## Biaxial strain in the (001) plane required for a target volume per atom of TiIrSi2 (P2_1/m)

Calculations with PET-MAD-S 1.6 in UPET determine the biaxial strain in the (001) plane at which the volume per atom of TiIrSi2 (P2_1/m) comes to 14.232 Å³, within 0.020 Å³. The accessible settings are limited to -1, 0, +1 and +2 %.

First run: +2 %, with 14.368 Å³. The current value is too high. It is known that stretching a crystal usually gives it more volume, so the search moves to 0 % and obtains 14.125 Å³.

A linear estimate from the last two runs puts the target near +0.9 %. The closest setting available is +1 %, which gives 14.245 Å³. The result is within the tolerance, so the search stops here, after three runs.